Sought: the share of O replaced by S at which the formation energy of Sr2CuO3 (Immm) reaches -1.8713 eV/atom, within 0.0200 eV/atom. This is answered by calculations with r2SCAN in VASP 6.6.1. Runs can be performed at the following settings only: 0, 33.3, 66.7 and 100 %.

First, 100 % is tried, giving -1.6637 eV/atom. The result from the first run, made at one end of the settings, is too high. The search is thus confined to one side, and 66.7 % follows. The value obtained is -1.8320 eV/atom.

The last change moved toward the target without reaching it. At 33.3 %, further along, -1.8730 eV/atom is obtained. This result lies within the tolerance, so no further runs are needed. Total: three runs.